Which biaxial strain in the (001) plane gives Ga2PN (P4/mmm) a Fermi velocity of 5.2 ×10⁵ m/s, within 0.1 ×10⁵ m/s? This is found by calculation, with r2SCAN in VASP. The choice is restricted to -2.4, -1.2, 0, +1.2 and +2.4 %.

A first run is made at 0 %. It gives 5.4 ×10⁵ m/s. Too high. The direction is not yet known, so a second run is made at +2.4 %. It gives 4.8 ×10⁵ m/s. The last two runs, joined by a straight line, point to about +0.8 %. The run is made at +1.2 %, the nearest setting, and gives 5.1 ×10⁵ m/s. This lies close enough to the target of 5.2 ×10⁵ m/s, and the search stops after three runs.

Each run is listed below in the order it was done.

```
strain (%)  mean Fermi velocity (×10⁵ m/s)
0                                      5.4
2.4                                    4.8
1.2                                    5.1
```